## Screening crystals of space group P4/mmm for a chosen transverse speed of sound

Goal: among 10 crystals of space group P4/mmm, find one whose transverse speed of sound is 3.702 km/s within 0.050 km/s. Calculations use MACE-MPA-0+D3(BJ) in MACE, one crystal at a time. Earlier calculations provide the following values of mean nearest-neighbour distance for the candidates.

```
candidate   mean nearest-neighbour distance (Å)
KLaHfSnO6                                2.1991
Ba2HfTiO6                                2.1902
LiAgCl2                                  2.6838
Ba2InSbO6                                2.2010
SrCaPCl                                  2.8733
BaSrSeO                                  2.9463
Ba3Hf2SnO9                               2.2555
La2ZnSiO6                                1.9950
NaAgO                                    2.1753
Ba2YBiO6                                 2.3089
```

For crystals of space group P4/mmm, those with a larger mean nearest-neighbour distance mostly have a lower transverse speed of sound. We use this to choose the next candidate.

We start with Ba2YBiO6, which gives 3.095 km/s.

The value is below the target. We move to a smaller mean nearest-neighbour distance and try La2ZnSiO6 (1.9950 Å), which gives 3.685 km/s.

That is the crystal we were after. The search ends.